### The uniaxial stress of Si13Ge3 (Cm) as a function of strain along [100] under uniaxial stress

At which strain along [100] under uniaxial stress does the uniaxial stress of Si13Ge3 (Cm) come to -1.484 GPa, within 0.300 GPa? We answer this with GFN1-xTB calculations in tblite. Runs are available at -2, -1, +1 and +2 % and at no other setting.

A first calculation at +2 % gives 2.592 GPa.

It is known that more stretching needs more tensile stress. As the present result is too high, the search continues with +1 % and finds 1.316 GPa.

From the last two runs, a linear estimate puts the target at about -1.2 %. The run at -1 %, the nearest available setting, returns -1.351 GPa.

The result lies within the tolerance, which ends the search after three runs.